Question: which of 12 crystals of space group Cm has a maximum zone-centre phonon frequency without LO shift of 420.75 cm⁻¹, within 10.00 cm⁻¹? The maximum zone-centre phonon frequency without LO shift is calculated with PET-OMat-S in UPET 0.3.1, one candidate at a time.

From earlier calculations, the candidates have the following values of bulk modulus.

| candidate | bulk modulus (GPa) |
|---|---|
| Al5Ni2Cu3 | 125 |
| Si6Ge5Sn5 | 54 |
| Ta4Nb2N3 | 271 |
| Al3Ga3As4P2 | 68 |
| CrW2MoN4 | 341 |
| Mg6Te5S | 36 |
| Ti3CrCN3 | 255 |
| Zn6TeSe3S2 | 56 |
| InB5P6 | 122 |
| Al2In3As2P3 | 62 |
| AlGa3In2P6 | 70 |
| SrMg2Al2 | 36 |

For crystals of space group Cm, bulk modulus and maximum zone-centre phonon frequency without LO shift mostly rise together: a higher bulk modulus, a higher maximum zone-centre phonon frequency without LO shift. This guides which candidate comes next.

Run 1 is Al2In3As2P3. Its maximum zone-centre phonon frequency without LO shift comes out as 405.61 cm⁻¹. That is too low. So the next candidate has a higher bulk modulus: AlGa3In2P6, with 70 GPa. It gives 417.62 cm⁻¹. This is the one that was looked for, with the target of 420.75 cm⁻¹ met.